Which of 11 crystals of space group I-4 that contain oxygen has a lattice parameter a within 0.05 Å of 4.76 Å? Candidates are calculated one by one with AM05 in VASP.

The following table gives the known mean atomic mass of each candidate.

```
candidate   mean atomic mass (u)
YV2GaO8                       32
SiGeSn2O8                     39
BPO4                          18
K2BaGeO4                      44
ZnAgAsO4                      45
BAsO4                         25
YV2AlO8                       29
BNO4                          15
CaZrTiPbO6                    48
ZnAgSbO4                      51
LuYV2O8                       41
```

Among crystals of space group I-4 that contain oxygen, a higher mean atomic mass has mostly gone with a larger lattice parameter a in earlier results. The choice of candidates follows this trend.

K2BaGeO4 is calculated first and gives 5.88 Å. Above target. Next is BPO4, chosen for its lower mean atomic mass (18 u), with the result 4.43 Å. Joining the two most recent results by a straight line indicates a mean atomic mass of about 24 u. Among those left, BAsO4 (25 u) lies nearest and gives 4.56 Å. On a linear estimate, the target corresponds to a mean atomic mass of about 36 u. Among the candidates not yet tried, SiGeSn2O8 is closest with 39 u. Its result is 4.77 Å. The value falls inside the tolerance. This is the crystal the search was for.